## Searching crystals of 5 elements for a given Debye temperature

Which of these 12 crystals of 5 elements has a Debye temperature of 327 K? We accept anything within 20 K and check candidates one by one with r2SCAN calculations in VASP. The table below gives the mean atomic mass of each candidate, which we know in advance.

| candidate | structure | mean atomic mass (u) |
|---|---|---|
| AlGaIn2As2P2 | Fmm2 | 67 |
| CdCuAgSiSe4 | I-4 | 78 |
| In4CuAgAs2Te4 | C222 | 108 |
| Al2GaInSb2As2 | Pm | 79 |
| GaAgHg2SeS3 | Cm | 94 |
| LaNbSiGeO8 | I-4m2 | 38 |
| CaMgInAgSe4 | I-4 | 75 |
| Be2SiSnSb2As2 | P1 | 70 |
| Al4Cu2AsPSe4 | C222 | 55 |
| ZrHfSiGeO8 | I-4m2 | 42 |
| Al3GaSbAs2P | Pm | 57 |
| HfSiGeSnO8 | Pmmm | 44 |

We can use a trend from earlier results: among crystals of 5 elements, when the mean atomic mass goes up, the Debye temperature mostly goes down. So when the Debye temperature should be lower, we pick a candidate whose mean atomic mass is higher.

1. The first candidate is In4CuAgAs2Te4, which gives 199 K.
2. This is below the target. The next crystal is GaAgHg2SeS3, whose mean atomic mass of 94 u is lower. It gives 185 K.
3. That went the wrong way: GaAgHg2SeS3 took us away from the target. The mean atomic mass is only a rough guide. As the result falls short of the target, CdCuAgSiSe4, with a lower mean atomic mass of 78 u, is calculated next and gives 222 K.
4. With the value below the target, AlGaIn2As2P2 is tried next for its lower mean atomic mass of 67 u. The result is 334 K.

This is the crystal we were looking for, so the search ends here.